At which strain along [1-100] under uniaxial stress does Zr2Hf3N5 (R-3m) reach a uniaxial stress of −7.29 GPa, to within 0.70 GPa? This is settled by PBEsol calculations run in VASP. Available settings for the runs: -2, -1, +1 and +2 %, and no others.

At −1 %, the first calculation returns −3.59 GPa. Current result is too high, and more stretching needs more tensile stress. That points to −2 %, which comes out at −7.46 GPa. Close enough to −7.29 GPa. Done after two runs.